## Biaxial strain in the (001) plane required for a given band gap in Zn3CdTe2S2 (P-4m2)

At which biaxial strain in the (001) plane does the band gap of Zn3CdTe2S2 (P-4m2) reach 0.77 eV, within 0.01 eV? This is determined by calculations with PBE in Quantum ESPRESSO. The available settings are limited to -1.6, -0.8, 0, +0.8 and +1.6 %.

The first run is made at -1.6 %. Result: 0.70 eV. With the first value too low and the first setting already at the edge of the range, all remaining candidates lie on one side. The run at -0.8 % followed, giving 0.73 eV. The linear estimate is about +0.27 %. Nearest setting: 0 %. Result: 0.77 eV. This falls within the tolerance, so no further settings were tried.